At what pressure does the lattice parameter a of ZrPtGe (half-Heusler) reach 5.959 Å, to within 0.006 Å? We answer this with calculations using LDA in GPAW. Only the settings 0, 3, 6 and 12 GPa are open to calculation, and no values in between can be tried.

The first run, at 0 GPa, gives 6.082 Å. So far the value is too high. Physics gives a clear hint here: pressure usually shortens the lattice parameters. Following that hint, we move to 3 GPa and obtain 6.048 Å.

The last two points, joined by a straight line, reach the target at about 10.9 GPa. At 12 GPa, the nearest setting, the result is 5.957 Å. This result lies within the tolerance, which completes the search.